For SiC (R3m), the volume per atom should come to 10.54 Å³, within 0.01 Å³. Calculations with PBEsol in VASP determine the strain along [0001] under uniaxial stress needed. Calculations are available only at the following settings: 0, +0.75, +1.5 and +2.25 %.

Starting at 0 %, the run gives 10.35 Å³. The value so far is too low. Since stretching a crystal usually gives it more volume, the next run moves to +1.5 %, which gives 10.48 Å³. The last two runs, joined by a straight line, point to about +2.19 %. The run at +2.25 %, the nearest setting, gives 10.54 Å³. With 10.54 Å³ at +2.25 %, the target of 10.54 Å³ is met. The search took three runs.